Selection by density of states near the Fermi level within a set of crystals that contain zinc

We sought to identify which of 8 crystals that contain zinc has a density of states near the Fermi level of 0.090 states/eV per atom, to within 0.020 states/eV per atom, by calculating the density of states near the Fermi level of one candidate at a time with WC in Quantum ESPRESSO. The volume per atom of each candidate, as obtained in earlier calculations, appears in the table below.

```
candidate    structure  volume per atom (Å³)
ZnCu         CsCl type                  12.3
MnZn         CsCl type                  12.7
Zr2Zn           I4/mmm                  19.7
Hf2Zn           I4/mmm                  19.1
ZrZn3       Cu3Au type                  16.0
TaZn2      cubic Laves                  14.3
Li2TaZnO4        P-6m2                  11.0
ZnAu         CsCl type                  15.4
```

Among crystals that contain zinc, earlier results show that a larger volume per atom generally goes with a higher density of states near the Fermi level. This trend guided the choice of candidates.

The search started with TaZn2, yielding 0.377 states/eV per atom. With the result above the target, the search moved to Li2TaZnO4, whose volume per atom is smaller at 11.0 Å³, and obtained 0.079 states/eV per atom. As the value lies within the tolerance, this is the crystal sought, found after two runs.